The target is a minimum direct gap of 1.48 eV for W3MoS8 (Imm2), within 0.01 eV, and the setting to find is the biaxial strain in the (010) plane. The runs used LDA in SIESTA. These values rest on structures relaxed with r2SCAN+D3(BJ). Runs are possible only at -3, -2, -1 and 0 %.

I started at 0 %, which gives 1.59 eV. With the first run at the limit of the range giving a value that was too high, every remaining setting lies on one side of it. Next in line was -2 %, which gave 1.48 eV. This lies within the tolerance of the target, which ends the search.